**Searching films with (110) faces for a target ionisation energy**

This entry looks for an ionisation energy of 3.41 eV, to within 0.10 eV, among 9 films with (110) faces, calculating one candidate at a time with PBE in SIESTA 5.4.2. Band gaps for each candidate, from earlier calculations:

```
candidate,crystal structure,film,band gap (eV)
GaAs(110),zinc blende,16.3 Å,0.790
YScInN3(110),I4mm,4.7 Å,0.514
SnPb2S3(110),I4/mmm,6.0 Å,1.455
Ge2N2O(110),Imm2,8.8 Å,1.676
AgGaS2(110),I-42d,6.1 Å,1.989
SrCa2BiP(110),P4/mmm,6.1 Å,0.614
ZrO2(110),I4_1/amd,7.1 Å,3.167
V2Cd2O7(110),C2/m,11.1 Å,2.614
SrCl2(110),fluorite,17.1 Å,4.859
```

Guiding the choice: in earlier results for films with (110) faces, those with a larger band gap mostly had a higher ionisation energy. The search starts with SrCl2(110), whose ionisation energy comes out at 6.00 eV. Too high. Next is AgGaS2(110), which has a smaller band gap (1.989 eV), giving 5.99 eV. With the value too high, YScInN3(110) comes next for its smaller band gap of 0.514 eV, and it gives 3.39 eV. This is the crystal we were looking for, so the search stops here.